Using PET-OMat-S in UPET 0.3.1, we calculate the transverse speed of sound of 9 crystals of four elements in sequence until one reaches 2.294 km/s within 0.050 km/s. Below, each candidate is given with its mean nearest-neighbour distance from prior calculations.

```
candidate   structure  mean nearest-neighbour distance (Å)
Al2InSbP2       I-4m2                                2.495
TiTaNb2Co4       Amm2                                2.559
Zn5TeSeS3         R3m                                2.407
MnFe6NiPt2       P4mm                                2.537
CdHgTeS           R3m                                2.658
CoNi2Cu4Ir         Pm                                2.520
AlGa6As4P3        R3m                                2.426
NaZn2AlTe4      I-42m                                2.706
GeSn2Te2Se      P-3m1                                3.028
```

The choice of the next candidate follows a trend seen in earlier results for crystals of four elements: a larger mean nearest-neighbour distance mostly accompanies a lower transverse speed of sound.

1. The search begins with CoNi2Cu4Ir. Its calculated transverse speed of sound is 2.530 km/s.
2. The result exceeds the target. We turn to TiTaNb2Co4, whose mean nearest-neighbour distance is larger at 2.559 Å, and obtain 2.328 km/s.

The search concludes with this crystal, which matches the target.